Which of these 12 crystals of the CsCl type has a density of 8.73 g/cm³, within 0.40 g/cm³? To answer that, the candidates were calculated one at a time with SCAN in GPAW. The table below gives the mean atomic mass of each candidate, which was known in advance.

```
candidate  mean atomic mass (u)
TaMo                      138.4
ZrHf                      134.9
LaMg                       81.6
AlRu                       64.0
PtBi                      202.0
LiAu                      102.0
BePd                       57.7
GaNi                       64.2
AlGa                       48.4
CaPd                       73.2
FeRh                       79.4
FePd                       81.1
```

Among crystals of the CsCl type, a higher mean atomic mass has mostly gone with a higher density in earlier results. I used that to guide the choice.

The search begins with LiAu. Its density is 11.63 g/cm³.

Too high, so the next choice is a crystal whose mean atomic mass is lower. That is GaNi, at 64.2 u, and it comes out at 9.06 g/cm³.

That is close enough to 8.73 g/cm³, so the search stops with this crystal.